Finding the pressure that gives Cu2AgAuSn2 (I4mm) a target lattice parameter c

For Cu2AgAuSn2 (I4mm), find the pressure that gives a lattice parameter c of 12.576 Å, to within 0.003 Å. You compute each setting with PBEsol in VASP. For this task, you pick your runs from 0, 1.5, 3 and 4.5 GPa and from nothing else.

At 0 GPa, the first calculation yields 12.616 Å. So far the result is too high. We know that pressure usually shortens the lattice parameters. This tells us which side to search, and the next run uses 1.5 GPa, which gives 12.594 Å. The last two runs, joined by a straight line, suggest about 2.7 GPa. The closest available choice is 3 GPa, and it yields 12.576 Å. That meets the target within the tolerance. The search ends here, after three runs.